## Matching a required Drude plasma energy within crystals with the half-Heusler structure that contain tin

Among 8 crystals with the half-Heusler structure that contain tin, one with a Drude plasma energy of 7.81 eV, within 0.06 eV, is sought. Calculations use PBEsol in the unnamed plane-wave code, one candidate per run.

Known Fermi velocities of the candidates, from earlier calculations, are as follows.

| candidate | mean Fermi velocity (×10⁵ m/s) |
|---|---|
| MgZnSn | 9.0 |
| NiSnSb | 6.6 |
| MgCuSn | 10.0 |
| MgAuSn | 10.0 |
| InAuSn | 10.7 |
| CuAgSn | 11.7 |
| InCuSn | 11.5 |
| MgAgSn | 9.9 |

For crystals with the half-Heusler structure that contain tin, earlier results show that those with a higher Fermi velocity mostly have a higher Drude plasma energy. The next candidate is chosen on this basis. Candidate 1: InAuSn. Result: 6.68 eV. The last value is too low. Moving to a higher Fermi velocity, the next candidate is CuAgSn, with 11.7 ×10⁵ m/s. It gives 8.32 eV. A straight line through the last two results places the target at a Fermi velocity of about 11.4 ×10⁵ m/s. Of the remaining candidates, InCuSn is nearest, at 11.5 ×10⁵ m/s, and gives 7.84 eV. This crystal is the one sought. The search is complete.